This search targets a volume per atom of 12.138 Å³ (within 0.040 Å³) for TaVO5 (Pm) by varying the pressure. All runs use PET-OMat-S in UPET 0.3.1. I could only run calculations at 0, 1.5, 3, 4.5 and 6 GPa, so the answer is restricted to these settings.

My first run, at 0 GPa, gives 12.988 Å³. At this point my result was too high. It is known that pressure lowers the volume per atom, so the next setting I chose was 1.5 GPa, and it yielded 12.811 Å³. From a linear estimate based on the last two runs, I expect the target near 7.2 GPa. I run the closest available setting, 6 GPa, and obtain 12.147 Å³. This is close enough to 12.138 Å³ to meet the tolerance, and I stopped there.

For completeness, I list every run in the sequence in which it was carried out.

\begin{tabular}{lr}
\hline
pressure (GPa) & volume per atom (Å³) \\
\hline
0 & 12.988 \\
1.5 & 12.811 \\
6 & 12.147 \\
\hline
\end{tabular}